## AlSb (zinc blende): matching a target ionisation energy by varying the thickness of a film with (110) faces

The question was at which thickness of a film with (110) faces the ionisation energy of AlSb (zinc blende) reached 4.880 eV, within 0.004 eV. We answered it with PBEsol calculations in GPAW 26.7.0. A prior relaxation with PBE supplied the crystal structures. The answer had to come from runs at 4.4, 8.8, 13.2 and 17.6 Å. Those were the only settings allowed.

First we tried 4.4 Å. That gave 5.194 eV.

The first run sat at the edge of the available settings, and its value came out too high. That left one side to search. 13.2 Å came next and gave 4.880 eV. That met the tolerance. The search was over after two runs.